This entry tracks the search for the pressure that brings the lattice parameter a of PbTe (rock salt) to 6.3211 Å, within 0.0030 Å, using LDA calculations in GPAW. The available runs cover 0, 0.5, 1 and 1.5 GPa, and nothing in between or beyond.

Starting at 0 GPa, we get 6.3639 Å. The value so far is too high. Since pressure usually shortens the lattice parameters, the next setting to try is 1 GPa, which gives 6.3225 Å. That is within the tolerance, so the search stops here.